Among 11 crystals of four elements, the target is an effective electron mass of 0.24 mₑ to within 0.01 mₑ. Calculations use PBE+D3(BJ) in ABINIT 10.8.3 and treat one candidate at a time. The table below lists the minimum direct gap of every candidate, taken from earlier calculations.

| candidate | minimum direct gap (eV) |
|---|---|
| Al2B2PN3 (P-6m2) | 0.83 |
| In8Te2Se3S3 (Pm) | 0.44 |
| InSbTeSe2 (R3m) | 1.00 |
| MgAl2SiO6 (P-3m1) | 1.46 |
| Sb2IBrO2 (P4mm) | 1.65 |
| Ga4TeSe2S (R3m) | 0.37 |
| Bi2IBrO2 (P4mm) | 2.00 |
| Al4TeSe2S (P3m1) | 1.23 |
| BiSbTe2S (R3m) | 0.54 |
| BiSbTeSe2 (R3m) | 0.35 |
| AlB3PN3 (Pmm2) | 1.51 |

The search draws on a trend seen earlier for crystals of four elements: a larger minimum direct gap mostly comes with a larger effective electron mass.

The search begins with In8Te2Se3S3, which gives 0.09 mₑ. To bring the value up, Al2B2PN3 is chosen for its larger minimum direct gap of 0.83 eV. It yields 0.24 mₑ. This value matches the target of 0.24 mₑ within the tolerance, so the search ends with this crystal.